The strain along [0001] under uniaxial stress at which La2SeO2 (P-3m1) reaches a given band gap

To find the strain along [0001] under uniaxial stress at which La2SeO2 (P-3m1) has a band gap of 2.06 eV (within 0.01 eV), calculations were run with LDA using CP2K. Structural relaxation was done beforehand with PBEsol, and the values here were calculated on those structures. Calculations exist at 0, +0.75, +1.5 and +2.25 %. Settings in between were not run.

The search starts at 0 %, where the result is 2.15 eV.

The search started at one end of the available settings. That first value is too high, so the remaining candidates all lie on one side, and +1.5 % comes next. Its result is 2.06 eV.

That lies close enough to the target of 2.06 eV, so no further runs are needed.